The question addressed is at which biaxial strain in the (001) plane the density of B4SbAs3 (Cm) comes to 5.514 g/cm³, within 0.020 g/cm³. It is answered with PET-MAD-S 1.6 calculations in UPET. The available settings are limited to -3, -2, -1 and 0 %.

At -2 %, a value of 5.654 g/cm³ is obtained in the first run. The value obtained so far is too high. Since stretching a crystal usually lowers its density, -1 % was run next, and 5.567 g/cm³ was obtained.

From a straight line through the two most recent results, the target is expected near -0.4 %. At 0 %, the closest available setting, 5.483 g/cm³ is obtained. Between the adjacent settings -1 % and 0 % the result passes 5.514 g/cm³, but neither run is within the tolerance. The search therefore ends with no setting found. 5.483 g/cm³, for 0 %, is the closest value, and a straight line between the two results reaches 5.514 g/cm³ at about -0.4 %.